What we set out to find was the biaxial strain in the (010) plane that brought the band gap of Zn4TeSe2S (Pm) to 0.65 eV within 0.02 eV, using PBE calculations in VASP 6.6.1. The structures we used had already been relaxed with PBEsol, a different method from the one used here. Only the settings -1.5, -0.75, 0, +0.75 and +1.5 % are admissible for the calculations.

At 0 %, the starting point, the calculation gave 0.84 eV.

Since the result was too high and one run said nothing about the direction, the next run went at +1.5 %. It came out at 0.65 eV.

So we had hit the target within the tolerance and stopped.